**Dependence of the mean nearest-neighbour distance of WO3 (ReO3 type) on biaxial strain in the (001) plane**

For WO3 (ReO3 type), the biaxial strain in the (001) plane was sought at which the mean nearest-neighbour distance equalled 1.921 Å to within 0.001 Å. The mean nearest-neighbour distance was calculated with PBE using Quantum ESPRESSO. The calculations were restricted to -1, -0.5, 0, +0.5 and +1 %, and no other settings were available.

At 0 %, the initial calculation yielded 1.917 Å. The current value was too low, and because stretching a crystal usually moves its atoms apart, the search turned to the side this implied. At +1 % the result was 1.925 Å. A straight line through the last two results reached the target at about +0.50 %. The nearest available setting was +0.5 %, which gave 1.921 Å. This met the target of 1.921 Å within the tolerance, and no further runs were made.